Setting biaxial strain in the (001) plane so that SrNbO3 (cubic perovskite) has the wanted in-plane stress

This search concerns SrNbO3 (cubic perovskite): which biaxial strain in the (001) plane gives an in-plane stress of -11.72 GPa, within 1.00 GPa? Each run is a PBEsol calculation in CP2K 2026.2. We can only run the calculations at -2.4, -1.2, +1.2 and +2.4 %.

The first run, at +2.4 %, gives 8.42 GPa. So far the result is too high. We know that more stretching needs more tensile stress, so the next run uses +1.2 %. It gives 4.45 GPa. A straight line through the last two runs reaches the target at about -3.7 %. The nearest available setting is -2.4 %, which gives -11.09 GPa. That is within the tolerance, and the search ends after three runs.